The density of C (graphite) as a function of pressure

At what pressure is the density of C (graphite) equal to 2.16 g/cm³, within 0.04 g/cm³? We settle this with PBEsol calculations in the unnamed plane-wave code. Keep in mind that the runs are limited to -2, -1, 0, 0.3, 0.7, 1.5, 3, 5, 7.5 and 10 GPa.

Starting at 0 GPa, we obtain 2.32 g/cm³. We are too high at the moment. Recall that pressure raises the density. Following that, we try −1 GPa next, which gives 2.24 g/cm³. Going by a straight line through the two latest runs, the target sits at about −2.00 GPa. We run at −2 GPa and obtain 2.05 g/cm³. Neither −2 GPa nor −1 GPa gives a result within the tolerance, although the target of 2.16 g/cm³ lies between them. Of the two, −1 GPa comes closest with 2.24 g/cm³. Drawing a straight line between the two results, we would reach the target at about −1.42 GPa.